### Screening crystals that contain aluminium for a chosen minimum direct gap

One at a time, 9 crystals that contain aluminium are calculated with WC in SIESTA until one has a minimum direct gap of 1.545 eV, within 0.090 eV. The mean atomic mass of each candidate is already known:

```
candidate    structure  mean atomic mass (u)
AlP        zinc blende                 28.98
Al3As2P           Imm2                 43.63
Al3GaFe2            C2                 43.73
AlN           P6_3/mmc                 20.49
Al2GaAs3          P3m1                 58.08
Al2GaP3           P3m1                 36.10
AlCuO2            R-3m                 30.63
Sc5Al2N7          R-3m                 26.91
AlAgO2          Pna2_1                 41.71
```

Earlier results for crystals that contain aluminium show that those with a higher mean atomic mass mostly have lower values of minimum direct gap. This guides the choice. For Al2GaP3, the first candidate, the minimum direct gap is 2.016 eV. This is more than the target, which points toward a higher mean atomic mass. Al3As2P, with 43.63 u, gives 1.532 eV. That meets the target of 1.545 eV, and the search stops after two runs.